The shear strain between [001] and [110] is varied until the calculated minimum direct gap of BAs (zinc blende) comes within 0.02 eV of 2.80 eV. All runs use PBEsol in VASP. Calculations can be carried out only at the following settings: 0, +1.12, +2.25 and +3.38 %.

A first calculation at 0 % gives a value of 3.24 eV. At the limit of the range the value obtained was higher than required. The search therefore moves inward to +2.25 %, for which the calculation gives 2.95 eV. Drawing a straight line through the two latest results gives about +3.4 % for the target. The run is made at +3.38 %, the nearest available setting, and yields 2.79 eV. As this is within the tolerance of the target value, no further runs were made. The search required three runs.